The question is at which pressure the mean nearest-neighbour distance of Al4TeSeS2 (P3m1) reaches 2.422 Å, within 0.002 Å. I answered it with r2SCAN+D3(BJ) calculations in the unnamed code. We can run the calculations at 0, 1.5, 3 and 6 GPa and at no other setting.

The first run is at 0 GPa and gives 2.435 Å. So far the value is too high. The next setting follows from the fact that pressure usually brings the atoms closer together, which points to 3 GPa. Its result is 2.408 Å. The straight line through the two most recent points crosses the target at about 1.4 GPa. Running at 1.5 GPa, the nearest option, gives 2.421 Å. That result is within the tolerance of the target, which ends the search.